Calculations with PBE in VASP determine the biaxial strain in the (0001) plane that brings the density of Zr2CN (R-3m) to 6.86 g/cm³ within 0.01 g/cm³. Of all settings, only 0, +0.5, +1 and +1.5 % can be used for runs.

First run at +1.5 % gives 6.72 g/cm³. Current value: too low. Because stretching a crystal usually lowers its density, the search moves to +0.5 % and obtains 6.81 g/cm³.

A straight line through the last two results points to about -0.06 %. The nearest setting, 0 %, gives 6.86 g/cm³. That matches 6.86 g/cm³ within tolerance, and the search stops here, after three runs.